**Adjustment of strain along [010] under uniaxial stress to reach a set volume per atom for Na4AgBr2F3 (Immm)**

For Na4AgBr2F3 (Immm), the strain along [010] under uniaxial stress giving a volume per atom of 18.1 Å³, to within 0.1 Å³, was sought through a series of calculations with PET-MAD-S 1.6+D3(BJ) in UPET 0.3.1. The runs were restricted to the following settings: -2, -1, 0, +1 and +2 %.

At 0 %, the starting point, the result was 17.8 Å³. The result up to this point was too low. Because stretching a crystal usually gives it more volume, the setting was changed to +1 %. This gave 17.9 Å³. The straight line through the two most recent results crossed the target near +3.0 %. At +2 %, the nearest available setting, the result was 18.1 Å³. The result lay within the tolerance around the target of 18.1 Å³, so no further run was made.